The aim is to find which of 11 crystals of the Cu3Au type has a transverse speed of sound of 2.27 km/s, within 0.03 km/s. The transverse speed of sound is calculated with EAM in LAMMPS, one candidate at a time.

Previous calculations supply the volume per atom of all candidates, as shown in the table below.

```
candidate  volume per atom (Å³)
AlPt3                      15.0
Co3Ag                      12.9
TiPt3                      15.5
ZrNi3                      12.8
AlPd3                      15.2
Au3Pb                      20.1
Ni3Pt                      11.4
AgPd3                      15.2
AgPt3                      15.1
FeAu3                      15.5
MgAg3                      18.2
```

Earlier results for crystals of the Cu3Au type show that those with a larger volume per atom mostly have a lower transverse speed of sound. This trend guides the choice of the next candidate. The first calculation, for TiPt3, yields a transverse speed of sound of 1.67 km/s. The value is below the target. The next candidate therefore has a smaller volume per atom: Ni3Pt, at 11.4 Å³, gives 2.28 km/s. Its result matches the target of 2.27 km/s within the tolerance, so the search stops after two runs with this crystal.